### Finding the biaxial strain in the (11-20) plane that gives ZnO (wurtzite) the wanted volume per atom

The task is to find the biaxial strain in the (11-20) plane that brings the volume per atom of ZnO (wurtzite) to 12.516 Å³, within 0.020 Å³, using PBE in VASP. Our options for the calculation are -1, 0, +1 and +2 %. Any answer has to be one of these.

First we try 0 %, which gives 12.411 Å³.

With the value too low, and given that stretching a crystal usually gives it more volume, the next setting to try is +2 %. It gives 12.652 Å³.

From a linear estimate based on the last two runs, the target should be near +0.9 %, so the next run is at +1 %, the nearest available, giving 12.528 Å³.

So we are within the tolerance of the target and can stop here.